Minimum direct gap across crystals that contain selenium: finding a match to the target

Out of 10 crystals that contain selenium, which one has a minimum direct gap of 2.533 eV within 0.060 eV? Candidates are calculated one at a time with PBE0@PBE in GPAW to answer this. These calculations start from structures that had already been relaxed with PBEsol. The mean atomic mass, known beforehand for all candidates, is given in the table below.

```
candidate	mean atomic mass (u)
MgSe (wurtzite)	51.64
La8Te3Se3N4 (Pm)	99.28
MgZnSe2 (R-3m)	61.91
RuSe2 (Pa-3)	86.34
Bi2SeO2 (I4/mmm)	105.79
Zn2Cd2SeS3 (P3m1)	66.34
Ga2CdSe4 (I-4)	81.11
Cd4SeS3 (Pm)	78.10
CaZnTeSe (R3m)	78.01
Na2ZnSe2 (Ibam)	53.86
```

Earlier results for crystals that contain selenium show that those with a higher mean atomic mass mostly have a smaller minimum direct gap, which helps guide the choice of the next candidate.

CaZnTeSe was calculated first and gives a minimum direct gap of 3.045 eV. Being too high, this calls for a candidate with a mean atomic mass that is higher. RuSe2, at 86.34 u, gives 1.756 eV. Following a linear estimate based on the last two results, a mean atomic mass near 81.32 u should hit the target. Among the candidates left, Ga2CdSe4 (81.11 u) is nearest and gives 2.969 eV. Unfortunately this one ends without a hit. Every result so far, read together with the rule that steered the search, points to a mean atomic mass between 81.11 u and 86.34 u, and none of the candidates we haven't tried yet lies in that range. For the record, Ga2CdSe4 came closest to 2.533 eV with 2.969 eV.